## Ta2Cd2O7 (Fd-3m): finding the biaxial strain in the (110) plane that gives the wanted volume per atom

To find the biaxial strain in the (110) plane at which the volume per atom of Ta2Cd2O7 (Fd-3m) comes to 13.282 Å³, give or take 0.040 Å³, I did a series of PBEsol runs in VASP 6.6.1. The only settings available for runs are 0, +1.5, +3 and +4.5 %.

At 0 % the result is 12.760 Å³. The result so far is too low. Since stretching a crystal usually gives it more volume, I moved to +1.5 %, which gives 13.004 Å³. Drawing a straight line through the last two results puts the target near +3.2 %. So next is +3 %, giving 13.257 Å³. That is close enough to 13.282 Å³, so I ended the search here.